The question is which of 9 crystals of two elements has a maximum atomic spin moment of 1.4 μB, within 0.1 μB. The maximum atomic spin moment is calculated with PBEsol in VASP 6.6.1, one candidate at a time.

The table below lists the density of states near the Fermi level of each candidate, as known from earlier calculations.

```
candidate	DOS within 0.2 eV of the Fermi level (states/eV per atom)
Mn3Al (P6_3/mmc)	1.56
Fe3Rh (Fm-3m)	0.65
Ni3Au (Pmmm)	1.49
LiFe3 (Cu3Au type)	0.77
Co4Ir (I4/mmm)	1.34
MgCo (WC type)	1.30
CoCu5 (R-3m)	0.97
Mn3Ga (I4/mmm)	0.86
FeCo3 (Cmmm)	1.06
```

For crystals of two elements, earlier results suggest that a higher density of states near the Fermi level usually comes with a smaller maximum atomic spin moment, so the choice follows that trend.

I began with Ni3Au and got a maximum atomic spin moment of 0.6 μB. Since the result is below the target, I picked FeCo3, with a lower density of states near the Fermi level of 1.06 states/eV per atom, and got 2.4 μB. From a linear estimate, the target should be near a density of states near the Fermi level of 1.30 states/eV per atom. Among the remaining crystals, MgCo (1.30 states/eV per atom) is closest and gives 1.3 μB. With 1.3 μB, MgCo is within range of 1.4 μB. In total it took three runs.